# Controlling the volume per atom of Ba2LaNbO6 (C2/m) with the biaxial strain in the (001) plane: a worked exercise

The task is to find the biaxial strain in the (001) plane that brings the volume per atom of Ba2LaNbO6 (C2/m) to 15.735 Å³, within 0.020 Å³. Each run is a calculation with PBEsol in GPAW. Runs are possible only at the settings -3, -2, -1 and 0 %.

The first run is at -2 %. It gives 15.584 Å³. Physics helps here: stretching a crystal usually gives it more volume. The current value is too low. So we move to 0 %. Its result is 15.892 Å³. A linear estimate from the last two runs gives about -1.0 %. The nearest setting we can use is -1 %. There the value is 15.738 Å³. This lies within the tolerance, so we are done.